This search covers 9 crystals that contain barium. The aim is a bulk modulus of 58.51 GPa, with a tolerance of 4.00 GPa, and the bulk modulus is computed with PBEsol in the unnamed code for one candidate at a time. We start from the formation energy of each candidate, which earlier calculations provide:

| candidate | structure | formation energy (eV/atom) |
|---|---|---|
| Ba2SrPt3Sb3 | R32 | -0.92 |
| Ba2ScSbO6 | P4/mmm | -2.70 |
| BaZn2Ni | R3m | -0.18 |
| BaSrBiCl | P4/mmm | -1.52 |
| BaSrPbF6 | P3m1 | -3.39 |
| Ba2AlRuO6 | Fm-3m | -2.36 |
| Ba4CdSnAs4 | Cm | -0.90 |
| BaHfAs2 | R-3m | -1.08 |
| BaMo3Te3 | P6_3/m | -0.62 |

Within crystals that contain barium, earlier results link a higher formation energy to a lower bulk modulus in most cases. This relation shapes the choice of candidates. Our first calculation was for Ba2AlRuO6. Its bulk modulus is 171.76 GPa. Since the value is too high, we picked BaZn2Ni, which has a higher formation energy of -0.18 eV/atom. The result is 54.33 GPa. Drawing a straight line through the last two results, we expect the target at a formation energy of roughly -0.26 eV/atom. BaMo3Te3, with -0.62 eV/atom, is the nearest remaining candidate and gives 56.59 GPa. This crystal is the one we were looking for, so the search stops here.